**Search over biaxial strain in the (100) plane for the density of In2Ag (I4/mcm)**

In2Ag (I4/mcm): the biaxial strain in the (100) plane that gives a density of 8.55 g/cm³ within 0.01 g/cm³ is sought. Each run uses PBEsol in GPAW. The grid of settings is fixed at 0, +1.2, +2.4 and +3.6 %, so every run has to use one of these.

Starting at 0 %: 8.65 g/cm³. As stretching a crystal usually lowers its density, a value that is too high calls for a step toward +2.4 %. That run gives 8.46 g/cm³. A straight line through the last two runs reaches the target near +1.3 %. Nearest available setting +1.2 % gives 8.55 g/cm³. Done: 8.55 g/cm³ at +1.2 %. Three runs in all.